# Finding a crystal with a set surface energy among films that contain indium

Which of 10 films that contain indium has a surface energy of 0.95 J/m², within 0.04 J/m²? Candidates are calculated one at a time, using PBEsol in VASP.

The table lists the mean nearest-neighbour distance for each candidate. The values come from earlier calculations.

```
candidate          crystal structure    film  mean nearest-neighbour distance (Å)
Al2Ga2InP5(11-20)                R3m   5.9 Å                                2.357
Al2InSb3(100)                  I-4m2   4.4 Å                                2.656
InBr(010)                       Cmcm  12.1 Å                                2.978
InAu3(100)                    I4/mmm   4.1 Å                                2.806
GaInSbP(11-20)                   R3m   6.3 Å                                2.502
InAuTe2(11-20)                  P3m1   6.8 Å                                2.738
Sc2Al2InN5(100)                 C2/m   8.8 Å                                2.009
In3TeSeS(11-20)                 P3m1   8.3 Å                                2.736
In2Pt(111)              antifluorite  11.0 Å                                2.736
AlInO3(10-10)               P6_3/mmc  11.3 Å                                1.913
```

Among films that contain indium, a larger mean nearest-neighbour distance mostly goes with a lower surface energy. Earlier results show this. The choice of candidate follows it.

The search starts with Sc2Al2InN5(100). The result is 2.82 J/m². The result is too high. Next is InAu3(100), with a larger mean nearest-neighbour distance (2.806 Å). It gives 0.95 J/m². This is the crystal that was looked for. The search took two runs.